### Finding the strain along [100] under uniaxial stress that gives BaTiO3 (P4mm) the minimum direct gap we want

The question here is simple: which strain along [100] under uniaxial stress gives BaTiO3 (P4mm) a minimum direct gap of 4.25 eV, to within 0.01 eV? We answer it step by step with GLLB-SC calculations in GPAW 26.7.0. Before these calculations, the crystal structures were relaxed with a different method, r2SCAN. Runs are possible at -2, -1, 0, +1 and +2 %, and at no other settings in between or beyond these.

Our first calculation is at 0 %. The result is 4.17 eV. We are below the target, and we cannot tell from one result which way to go. A run at +2 % gives 4.08 eV. The last two runs define a straight line, which crosses the target near -1.8 %. The closest setting on offer is -2 %. It gives 4.25 eV. This lies within the tolerance, so the search is finished after three runs.